# Finding the biaxial strain in the (10-10) plane that gives B (R-3m) its wanted mean nearest-neighbour distance

This search asks at which biaxial strain in the (10-10) plane B (R-3m) reaches a mean nearest-neighbour distance of 1.696 Å, within 0.001 Å. UPET 0.3.1 with PET-MAD-S 1.6 supplies the values. The available runs use -2.4, -1.6, -0.8 and 0 %, and nothing lies in between.

Starting at -0.8 %, we find 1.714 Å. The current result is too high. Since stretching a crystal usually moves its atoms apart, the next run moves to -1.6 %, which gives 1.705 Å.

A straight line through the last two runs reaches the target at about -2.40 %. The nearest available setting is -2.4 %, and it gives 1.696 Å. This lies within the tolerance, so the search stops after three runs.